We want to find the pressure at which HfTiPb2O6 (I4mm) has a minimum direct gap of 3.03 eV, give or take 0.01 eV. To get there, we run r2SCAN in the unnamed plane-wave code. We can only run it at 0, 2.5, 5 and 7.5 GPa, so those are the settings to pick from.

The first run, at 0 GPa, gives 3.09 eV. Here the first run already used the outermost setting and landed too high. With only one side left to try, we take 5 GPa, and the result is 3.01 eV. With the target between the runs at 0 GPa and 5 GPa, 2.5 GPa is the natural next step. It gives 3.03 eV. That lands inside the tolerance around the target of 3.03 eV, so we stop.